## Looking through crystals of space group Pmm2 for a wanted maximum zone-centre phonon frequency without LO shift

Search over 12 crystals of space group Pmm2 for a maximum zone-centre phonon frequency without LO shift of 549.49 cm⁻¹, to within 20.00 cm⁻¹. Calculations: SevenNet-0 in SevenNet, one crystal at a time. Table of mean nearest-neighbour distances for the candidates, taken from earlier calculations:

| candidate | mean nearest-neighbour distance (Å) |
|---|---|
| Sr2SnPbO6 | 2.20 |
| AlGa2InSb4 | 2.72 |
| Sr2NbBiO6 | 2.11 |
| WMoO6 | 1.85 |
| ZnBeHg2Te4 | 2.62 |
| ZrNb3O8 | 1.96 |
| Al5BAs6 | 2.35 |
| HgPbSeS | 2.70 |
| MgHf2Ti | 3.03 |
| Mg2ScTaO6 | 1.92 |
| AlGaSbP | 2.47 |
| RuW2MoC4 | 2.17 |

In earlier results for crystals of space group Pmm2, a lower maximum zone-centre phonon frequency without LO shift was mostly found together with a larger mean nearest-neighbour distance. This steers the choice. First candidate: RuW2MoC4, maximum zone-centre phonon frequency without LO shift 676.10 cm⁻¹. Since the last result is too high, tried Al5BAs6 (a larger mean nearest-neighbour distance, 2.35 Å) and got 561.00 cm⁻¹. This crystal meets the target of 549.49 cm⁻¹. Search ended after two runs.